Dependence of the density of Ba4As2O (I4/mmm) on the biaxial strain in the (100) plane

At what biaxial strain in the (100) plane does the density of Ba4As2O (I4/mmm) come to 5.35 g/cm³, within 0.01 g/cm³? To find out, calculations were run with PBEsol+D3 in SIESTA. Calculations are available only at the settings 0, +0.8, +1.6 and +2.4 %.

The first run, at +2.4 %, gives 5.16 g/cm³. The value so far is too low. Since stretching a crystal usually lowers its density, the next run used +0.8 %, which gave 5.29 g/cm³. A straight line fitted to the previous two runs crosses the target at about +0.06 %. The next calculation uses the closest available setting, 0 %, and yields 5.35 g/cm³. This meets the target of 5.35 g/cm³ within the tolerance, and the search concludes after three runs.